To find a crystal with a formation energy of -0.46 eV/atom, within 0.02 eV/atom, among 10 crystals that contain copper, the candidates are calculated successively with PBE in VASP. Earlier calculations provide the mean nearest-neighbour distance for every candidate, as given in the following table.

```json
[
  {"candidate": "AlInCu2Au2", "structure": "P-6m2", "mean nearest-neighbour distance (Å)": 2.6332},
  {"candidate": "InCuO", "structure": "Aem2", "mean nearest-neighbour distance (Å)": 2.0194},
  {"candidate": "Nb2Cu3Ag", "structure": "R-3m", "mean nearest-neighbour distance (Å)": 2.6422},
  {"candidate": "InNiCuPd", "structure": "F-43m", "mean nearest-neighbour distance (Å)": 2.6755},
  {"candidate": "CuAgIrRu", "structure": "P4mm", "mean nearest-neighbour distance (Å)": 2.6598},
  {"candidate": "GaCuPCl", "structure": "R3m", "mean nearest-neighbour distance (Å)": 2.3044},
  {"candidate": "CuWS4", "structure": "P-1", "mean nearest-neighbour distance (Å)": 2.2571},
  {"candidate": "Li2Cu", "structure": "R3m", "mean nearest-neighbour distance (Å)": 2.6635},
  {"candidate": "Cu4SnP10", "structure": "R3m", "mean nearest-neighbour distance (Å)": 2.2521},
  {"candidate": "Mn2CuAuSb2", "structure": "Cm", "mean nearest-neighbour distance (Å)": 2.6581}
]
```

Earlier results for crystals that contain copper show that those with a larger mean nearest-neighbour distance mostly have a higher formation energy, and this guides the choice of candidates.

1. For Cu4SnP10, the first candidate, the calculation yields -0.15 eV/atom.
2. This result is too high, so a crystal with a smaller mean nearest-neighbour distance is taken next: InCuO, with a mean nearest-neighbour distance of 2.0194 Å. It gives -0.45 eV/atom.

The result matches the target of -0.46 eV/atom, so this crystal is the one sought.